# The biaxial strain in the (001) plane at which TaC (rock salt) reaches a given volume per atom

We seek the biaxial strain in the (001) plane at which TaC (rock salt) has a volume per atom of 11.025 Å³, to within 0.030 Å³, and determine it with PBE calculations in VASP 6.6.1. For this question the available settings are -3, -2, -1 and 0 %, and the answer must be drawn from among them.

A first calculation at -2 % yields 10.842 Å³. The value so far is too low. Since stretching a crystal usually gives it more volume, the next setting lies on the side that corrects this, and it is -1 %. It gives 11.035 Å³. With this result inside the tolerance, the search is complete. It took two runs. Exactly 11.025 Å³ would lie, by interpolation between the runs, at about -1.05 %.